This search looks through 11 crystals of two elements for a density of 2.4 g/cm³, within 0.2 g/cm³. I ran BEEF-vdW calculations in VASP 6.6.1 for one candidate after another.

The table below lists the mean atomic mass of each candidate, which was already known.

```json
[
  {"candidate": "InTe", "structure": "rock salt", "mean atomic mass (u)": 121.2},
  {"candidate": "InPd", "structure": "CsCl type", "mean atomic mass (u)": 110.6},
  {"candidate": "InAs", "structure": "wurtzite", "mean atomic mass (u)": 94.9},
  {"candidate": "GaP", "structure": "wurtzite", "mean atomic mass (u)": 50.3},
  {"candidate": "Al2O3", "structure": "R-3c", "mean atomic mass (u)": 20.4},
  {"candidate": "ScF3", "structure": "ReO3 type", "mean atomic mass (u)": 25.5},
  {"candidate": "GaAs", "structure": "zinc blende", "mean atomic mass (u)": 72.3},
  {"candidate": "SnSe2", "structure": "CdI2 type", "mean atomic mass (u)": 92.2},
  {"candidate": "CdO", "structure": "rock salt", "mean atomic mass (u)": 64.2},
  {"candidate": "SnS2", "structure": "CdI2 type", "mean atomic mass (u)": 60.9},
  {"candidate": "TaF3", "structure": "ReO3 type", "mean atomic mass (u)": 59.5}
]
```

Among crystals of two elements, earlier results indicate that a higher mean atomic mass usually comes with a higher density. This tells me which candidate to try. I began with InTe, whose density I calculated as 6.2 g/cm³. Since the value exceeds the target, I took SnS2, whose mean atomic mass is lower at 60.9 u. The result was 4.0 g/cm³. To bring the value down, I picked ScF3, with a lower mean atomic mass (25.5 u), and got 2.5 g/cm³. This crystal is the one I was looking for.